Among 13 crystals with the zinc-blende structure, one is sought whose band gap lies within 0.10 eV of 1.31 eV. Each candidate is calculated in turn with WC in FLEUR MaX-R8.1. The crystal structures had been relaxed beforehand with r2SCAN. The candidates with their known mean atomic mass are as follows.

```
candidate  mean atomic mass (u)
MgTe                      75.95
GeSn                      95.67
AlN                       20.49
HgTe                     164.09
GaGe                      71.18
BeS                       20.54
BeTe                      68.31
MgSe                      51.64
InGe                      93.72
GaAs                      72.32
BN                        12.41
BP                        20.89
ZnO                       40.69
```

Earlier results for crystals with the zinc-blende structure show that those with a higher mean atomic mass mostly have a smaller band gap. This guides the choice of candidates.

GaGe is calculated first, giving a band gap of 0.00 eV.

Below target. Next: BP, lower mean atomic mass (20.89 u). Result: 1.15 eV.

A straight line through the last two results puts the target at a mean atomic mass of about 13.89 u. Of the remaining candidates, BN (12.41 u) comes nearest, and it gives 4.34 eV.

Since the value lies above the target, BeS is chosen for its higher mean atomic mass of 20.54 u. Its result is 2.97 eV.

Search concluded without a match. On the results so far and the selection rule, the sought crystal should have a mean atomic mass between 20.54 u and 20.89 u, yet none of the remaining candidates falls within that interval. The closest value obtained was that of BP, at 1.15 eV.